Tuning the minimum direct gap of ZrO2 (I4_1/amd) by biaxial strain in the (001) plane

We search for the biaxial strain in the (001) plane that brings the minimum direct gap of ZrO2 (I4_1/amd) to 3.819 eV ± 0.020 eV, using PBEsol in VASP. Only -1.5, 0, +1.5 and +3 % can be used as settings for the runs.

A first calculation at 0 % returns 4.103 eV. With the value too high and only one point so far, the next calculation is placed at +1.5 %, which yields 3.955 eV.

A linear estimate from the last two points gives about +2.9 %. The closest setting available, +3 %, gives 3.822 eV. With the result this close to 3.819 eV, within the tolerance, no further runs are needed. The search took three runs.